The aim is to find, among 14 crystals of space group Cmc2_1, one with a formation energy of -1.3587 eV/atom, within a tolerance of 0.0500 eV/atom. The calculations use rev-vdW-DF2 in VASP 6.6.1 and are done one candidate at a time.

Earlier calculations give the mean nearest-neighbour distance for every candidate, as shown in the following table.

| candidate | mean nearest-neighbour distance (Å) |
|---|---|
| GeSn3Se4 | 2.6847 |
| Sn2SbS2Cl3 | 2.6440 |
| SiP | 2.2790 |
| GaCuO2 | 1.9079 |
| Ge4TeSe3 | 2.6083 |
| GeSnTe4 | 2.8148 |
| Sn2SbS2I3 | 2.7820 |
| GeSnO2 | 1.9842 |
| SiTe | 2.4704 |
| SnO | 2.1618 |
| GeSnS2 | 2.4847 |
| SnPbO2 | 2.1740 |
| ZnGeO2 | 1.9099 |
| GePbO2 | 1.9958 |

We rely on a trend seen in earlier results for crystals of space group Cmc2_1. Those with a larger mean nearest-neighbour distance mostly have a higher formation energy.

First we calculate Sn2SbS2I3, which gives -0.6142 eV/atom.

Since the result exceeds the target, the next choice is SnPbO2, whose mean nearest-neighbour distance of 2.1740 Å is smaller. It yields -1.2943 eV/atom.

A linear estimate from the last two results points to a mean nearest-neighbour distance of about 2.1164 Å. The closest candidate left is SnO, at 2.1618 Å. It gives -1.3331 eV/atom.

This crystal meets the target of -1.3587 eV/atom, and the search stops after three runs.